For Ti2CN (P4/mmm), the pressure giving a density of 5.12 g/cm³, within 0.01 g/cm³, was sought. The runs used LAK in VASP 6.6.1. Runs were available for 0, 2, 4, 6 and 8 GPa, and only for these.

A first run was made at 0 GPa. It gave 5.02 g/cm³.
2 GPa was run next and gave 5.06 g/cm³. It lay on the side indicated by physics, since pressure raises the density and the value so far had been too low.
The direction was right but the target was not yet reached, so a run at 4 GPa followed, giving 5.09 g/cm³.
From the last two runs, a linear estimate placed the target near 6.0 GPa. Since 6 GPa was the closest available setting, it was used, giving 5.12 g/cm³.
This lay close enough to 5.12 g/cm³, and the search was ended after four runs.